### Biaxial strain in the (001) plane needed to reach a target volume per atom in BaCu2S2 (I4/mmm)

The task is to find the biaxial strain in the (001) plane at which BaCu2S2 (I4/mmm) has a volume per atom of 19.680 Å³, to within 0.070 Å³. The calculations use PBE in VASP 6.6.1. Calculations are available only at the following settings: -3, -1.5, 0, +1.5 and +3 %.

The search starts at 0 %, and the value there is 19.365 Å³.

The value so far is too low. Since stretching a crystal usually gives it more volume, the next setting to try is +3 %, which gives 20.049 Å³.

Drawing a straight line through the last two points gives about +1.4 % for the target. The nearest setting we can use is +1.5 %. It gives 19.708 Å³.

This meets the target within the tolerance, and the search stops after three runs.